We determine, through calculations with PBE in Quantum ESPRESSO, the biaxial strain in the (0001) plane at which the mean nearest-neighbour distance of PtSn3S8 (R-3m) equals 2.491 Å within 0.001 Å. Because the runs could be performed only at -0.8, 0, +0.8 and +1.6 %, the search for the wanted value is restricted to these settings.

The first run, at +0.8 %, gives 2.493 Å. The value so far was too high. Because stretching a crystal usually moves its atoms apart, the next run used 0 %, which gave 2.490 Å. The value is therefore acceptable, and the search concludes after two runs in total.